## Ga2In3As2P3 (Cm): setting the lattice parameter a by changing the share of As replaced by Sb

This search looks for the share of As replaced by Sb at which the lattice parameter a of Ga2In3As2P3 (Cm) comes to 7.364 Å, within 0.010 Å. Each run uses PBE in VASP. Only the values 0, 25, 50, 75 and 100 % can be sampled in the calculations.

A first run at 100 % yields 7.398 Å. Run one used the outermost setting, and the value came out too high. The remaining settings are all on one side. The search moved to 75 %. This run gave 7.370 Å. This meets the target of 7.364 Å within the tolerance. The search ends.